The task is to find, among 10 point defects in crystals that contain copper, one with a change in volume per atom of −2.6 %, to within 0.1 %. Each candidate is calculated separately with SG4 in VASP.

For each candidate, the distance to the site's neighbours is already known from previous calculations:

```
candidate      crystal structure                      defect  mean distance to neighbours (Å)
CuAgHgSnTe4                  I-4  Mg-doped, cell of 40 atoms                            2.780
Cu2HgSnS4                  I-42m  Ga-doped, cell of 32 atoms                            2.294
MgCu2SiSe4                Pmn2_1   S-doped, cell of 32 atoms                            2.284
Cu3Pd                 Cu3Au type  Ag-doped, cell of 32 atoms                            2.608
GaInCuAgSe4                  I-4  Pb-doped, cell of 32 atoms                            2.889
In3CuP2Te2                 P-4m2  Si-doped, cell of 32 atoms                            2.540
Cu3Pt                 Cu3Au type  Ag-doped, cell of 32 atoms                            2.612
In2CuAgTe2Se2                 C2  Sb-doped, cell of 32 atoms                            2.685
CdCu2SiS4                 Pmn2_1  Ag-doped, cell of 32 atoms                            2.490
ZnCuAgSiTe4                  I-4   B-doped, cell of 32 atoms                            2.298
```

Within point defects in crystals that contain copper, the change in volume per atom has mostly been larger where the distance to the site's neighbours is larger, according to earlier results. This rule, limited to point defects in crystals that contain copper, steers the choice of candidates.

1. We begin with Ag-doped Cu3Pt. Its change in volume per atom comes out as 0.4 %.
2. The value is too high. A smaller distance to the site's neighbours should help, so B-doped ZnCuAgSiTe4 (2.298 Å) is next. Its result is −2.6 %.

This crystal is the one that was looked for, so the search ends here.